# Selecting from crystals that contain zirconium by formation energy

Among 12 crystals that contain zirconium, a crystal with a formation energy of -3.52 eV/atom, within 0.10 eV/atom, is sought. Candidates are calculated one after another with r2SCAN+D3(BJ), using the unnamed plane-wave code. The table below lists the mean nearest-neighbour distance of each candidate, as obtained in earlier calculations.

```
candidate           mean nearest-neighbour distance (Å)
ZrHf4Ta3Si8 (Pmm2)                               2.6254
ZrSe2 (P2_1/c)                                   2.6698
ZrWTe2S2 (P-6m2)                                 2.6521
SrZrTeO2 (P4/mmm)                                2.4606
ZrSnS4 (P-3m1)                                   2.5662
Zr3HfSe12 (Cm)                                   2.5348
Sc2Zr2O7 (Fd-3m)                                 2.0998
ZrTiSe4 (C2/m)                                   2.5884
ZrO2 (P4_2/mnm)                                  2.0988
Zr3TiO8 (Pm-3m)                                  2.1422
Zr2Hf3Se7S3 (P3m1)                               2.6340
Zr3TiNb2N6 (C2/m)                                2.1885
```

Among crystals that contain zirconium, earlier results indicate that a larger mean nearest-neighbour distance mostly goes with a higher formation energy. The search uses this as a guide.

The first crystal taken up is ZrHf4Ta3Si8, and its formation energy is found to be -0.41 eV/atom.

This is above the target, so a crystal with a smaller mean nearest-neighbour distance is taken next. The choice is ZrO2, whose mean nearest-neighbour distance is 2.0988 Å, and it gives -3.71 eV/atom.

A linear estimate through the last two points indicates a mean nearest-neighbour distance of about 2.1291 Å for the target. The remaining candidate nearest to this is Zr3TiO8, at 2.1422 Å, which gives -3.54 eV/atom.

The crystal thus meets the target of -3.52 eV/atom, and the search concludes.